Finding the biaxial strain in the (100) plane at which SiO2 (rutile) reaches a target strain normal to the plane

Target: a strain normal to the plane of -1.72 % ± 0.20 % for SiO2 (rutile). Runs with PBEsol in Quantum ESPRESSO vary the biaxial strain in the (100) plane until the target is met. Runs are possible only at -2, -1, +1 and +2 %.

The first run, at -1 %, gives 0.93 %.

The current result is too high. It is known that a crystal that is stretched in a plane usually gets thinner across it. This points to +2 %, which gives -1.71 %. With this result inside the tolerance, the search ends. It takes two runs in all.